We want to find, among 12 crystals that contain silver, a crystal whose formation energy is -0.31 eV/atom, allowing 0.06 eV/atom. The formation energy is calculated for one candidate after another with PBE in Quantum ESPRESSO 7.5.

Each candidate's mean atomic mass is known in advance. Here they are.

```
candidate,structure,mean atomic mass (u)
In2AgSn,P4/mmm,114.1
Mg2Cd2AgAu,P-6m2,96.4
Co2AgSn,F-43m,86.1
LiAgCO3,Pm,29.1
Ag2PbO2,C2/c,91.0
InCuAg5Sn,Pmm2,104.6
Cu2AgIr,P3m1,106.8
Na7AgO4,R-3m,27.7
Ca2AgSi,Amm2,54.0
InAg2,R-3m,110.2
CrAgO2,R-3m,48.0
MnAgAs,P4/nmm,79.2
```

Earlier results for crystals that contain silver show that those with a higher mean atomic mass mostly have a higher formation energy, and this guides the choice. Our first choice is Na7AgO4. The result is -0.90 eV/atom. Too low. The next candidate, Ca2AgSi, has a higher mean atomic mass of 54.0 u and gives -0.35 eV/atom. The search is complete after two runs, since this crystal meets the requirement.